**Step by step: reaching a chosen ionisation energy in SnO (P4/nmm) by changing the number of layers**

Our question is simple to state: what number of layers brings the ionisation energy of SnO (P4/nmm) to 4.177 eV, to within 0.030 eV? Calculations with PBE+D3 in VASP 6.6.1 will tell us. Before these calculations, the crystal structures had been relaxed with a different method, PBE+D3(BJ). Runs are available at 1, 2, 3 and 4 layers and at no other settings.

A first calculation at 2 layers yields 4.512 eV. That is too high. With one run we cannot yet tell which way to go, so we try 3 layers next and get 4.271 eV. That was a step the right way but too small. Going on to 4 layers gives 4.187 eV. This is within the tolerance of the target, so the search ends here after three runs.

It helps to collect all the runs in one place, so the table below gives them in the order they were made.

| layers | ionisation energy (eV) |
|---|---|
| 2 | 4.512 |
| 3 | 4.271 |
| 4 | 4.187 |